Adjusting the strain along [010] under uniaxial stress to reach a wanted transverse strain in ZrTi2N3 (P2/m)

The task is to find the strain along [010] under uniaxial stress that brings the transverse strain of ZrTi2N3 (P2/m) to 0.298 %, within 0.070 %. Each run is a calculation with PET-OMAD-S in UPET. The calculations are limited to the settings -2.4, -1.2, +1.2 and +2.4 %.

A first calculation at +1.2 % yields -0.356 %. We have a value that is too low. It is known that a crystal that is stretched in one direction usually shrinks across it. That points the search toward -2.4 %. With -2.4 % we obtain 0.681 %.

The linear estimate is -1.1 %. Of the available settings, -1.2 % is nearest. It yields 0.341 %. The value matches the target within the tolerance. The search is complete after three runs.